The aim was to find which of 13 crystals that contain oxygen had a density of 6.25 g/cm³, within 0.20 g/cm³. The density was calculated for one candidate at a time with optB88-vdW in VASP. Known values of mean atomic mass for the candidates are listed below.

| candidate | mean atomic mass (u) |
|---|---|
| CdO (rock salt) | 64.20 |
| PbO (P4/nmm) | 111.60 |
| BaSrZrTiO6 (F-43m) | 46.00 |
| MgGeO3 (Cmcm) | 28.99 |
| MgO2 (Pa-3) | 18.77 |
| Ga2CdO4 (spinel) | 45.12 |
| Ba2ScBiO6 (R-3) | 62.46 |
| In2O3 (R-3c) | 55.53 |
| YPO4 (I4_1/amd) | 30.65 |
| SrZnO2 (Cmcm) | 46.25 |
| MgO (P4_2/mnm) | 20.15 |
| BaZrAl2O6 (P4/mmm) | 37.85 |
| AgNO2 (Imm2) | 38.47 |

For crystals that contain oxygen, earlier results indicated that the density is mostly higher where the mean atomic mass is higher. This was used to pick candidates.

BaZrAl2O6 was taken as the first candidate. Its density was 5.91 g/cm³.

The value fell short of the target, so the search moved to a higher mean atomic mass, taking Ga2CdO4 (45.12 u). It gave 6.35 g/cm³.

The search ended here, since this crystal was the one being looked for.